Progress on matching a set electron affinity among films with (11-20) faces

The question for this part of the work was which of 9 films with (11-20) faces reaches an electron affinity of 3.8 eV, within 0.1 eV. We answered it with PBEsol calculations in CP2K, one candidate after another. The geometries entering these calculations come from an earlier relaxation with LDA.

The table below lists the band gap of the candidates, taken from calculations carried out earlier.

| candidate | crystal structure | film | band gap (eV) |
|---|---|---|---|
| Al2Ga2As3P(11-20) | R3m | 9.8 Å | 0.67 |
| Sr2CaF6(11-20) | P-3m1 | 5.9 Å | 5.59 |
| YScAlN3(11-20) | P3m1 | 6.3 Å | 1.30 |
| Pb3TeSeS(11-20) | P3m1 | 4.3 Å | 1.46 |
| InBP2(11-20) | R3m | 7.2 Å | 0.54 |
| AlGa4P5(11-20) | R3m | 7.6 Å | 1.11 |
| LiNbO3(11-20) | R3c | 10.1 Å | 3.12 |
| InGaZnO4(11-20) | R3m | 8.2 Å | 1.41 |
| Al3GaAsP3(11-20) | R3m | 3.9 Å | 2.01 |

Within films with (11-20) faces, earlier results show the band gap and the electron affinity moving in opposite directions for the most part, with a larger band gap mostly meaning a smaller electron affinity, and this informed the order of the search.

The first candidate was Sr2CaF6(11-20), whose electron affinity came out as 0.7 eV.

Since the value lay below the target, the next candidate was Al3GaAsP3(11-20), which has a smaller band gap of 2.01 eV, and its calculation returned 3.8 eV.

That matches the target of 3.8 eV, and the search was complete.